How to set the strain along [0001] under uniaxial stress so that B2PN (P3m1) reaches a chosen maximum zone-centre phonon frequency without LO shift

The question is at which strain along [0001] under uniaxial stress the maximum zone-centre phonon frequency without LO shift of B2PN (P3m1) reaches 903.7 cm⁻¹, within 2.0 cm⁻¹. I answered it with GFN1-xTB calculations in tblite 0.8.0. The choice is limited to 0, +1, +2 and +3 %, so any answer has to be one of those.

The run at 0 % is the starting point, and it yields 937.9 cm⁻¹.

Too high on the first try, and that try was already at one end of the range. So the remaining candidates all lie on one side, and the next run uses +1 %, giving 919.5 cm⁻¹.

A linear estimate from the last two runs says about +1.9 %. So the next run is at +2 %, the nearest available, giving 911.5 cm⁻¹.

From the last two results, a straight line hits the target at roughly +3.0 %. The nearest setting, +3 %, gives 903.9 cm⁻¹.

The result is within the tolerance around the target, which ends the search after four runs.

For reference, here are all the runs described above, in the order they were made:

| strain (%) | max. phonon at Γ, no LO shift (cm⁻¹) |
|---|---|
| 0 | 937.9 |
| 1 | 919.5 |
| 2 | 911.5 |
| 3 | 903.9 |